## Finding the strain along [010] under uniaxial stress that gives FeCoNiPt (Pmmm) the wanted transverse strain

So here's the problem: for FeCoNiPt (Pmmm), what strain along [010] under uniaxial stress gives a transverse strain of -0.4 %, to within 0.1 %? We'll work it out with PET-OMat-S calculations in UPET. Runs exist for -2, -1, +1 and +2 %. Those are the only settings we can pick from.

We start at -2 % and get 0.8 %. The value so far is too high. We know that a crystal that is stretched in one direction usually shrinks across it, so the next setting should lie on the side that corrects this. That points to -1 %, which gives 0.4 %. If we draw a straight line through the last two runs, it reaches the target at about +1.0 %. The nearest setting we can use is +1 %, and that gives -0.4 %. So the result falls within the tolerance, and the search is finished after three runs.